The task is to find, among 12 crystals that contain selenium, a crystal whose minimum direct gap is 2.401 eV to within 0.080 eV. Each candidate is calculated in turn with G0W0@PBE, using VASP 6.6.1. All calculations start from structures that were relaxed with PBEsol in a previous step.

To guide the choice, the table below lists the mean atomic mass of each candidate, which is already known.

| candidate | structure | mean atomic mass (u) |
|---|---|---|
| HfTiSe2S2 | C2 | 75 |
| BaLi4Se2I2 | P4/mmm | 64 |
| Cd3Te2Se | I-4m2 | 112 |
| Cd4Te2SeS | P3m1 | 102 |
| LaAlSe3 | I-4m2 | 81 |
| Al2Se3 | R3 | 58 |
| Mg4Te2SeS | P-42m | 58 |
| CuSbSeO | R3m | 70 |
| ZnCd2Te2Se | P3m1 | 104 |
| Sr2PtSeO6 | C2/m | 55 |
| Zn3Te2Se | I-4m2 | 88 |
| K2PdSe2 | Immm | 69 |

The choice of candidates is guided by earlier results for crystals that contain selenium, in which a higher mean atomic mass mostly comes with a smaller minimum direct gap.

The calculation for Sr2PtSeO6, our first candidate, yields 4.178 eV. Too high. A crystal with a higher mean atomic mass should bring us closer, so we try Zn3Te2Se with 88 u, which gives 1.937 eV. A straight line through the last two results puts the target at a mean atomic mass of about 81 u. Nearest remaining: LaAlSe3 (81 u), which gives 1.248 eV. The result for LaAlSe3 moved away from the target, against the rule of thumb, so the mean atomic mass is not all that counts. We continue the search. Because the value is below the target, we look for a lower mean atomic mass and take Al2Se3 (58 u). Its result is 2.453 eV. This is close enough: Al2Se3 gives 2.453 eV, which meets the target of 2.401 eV. In all, we needed four runs.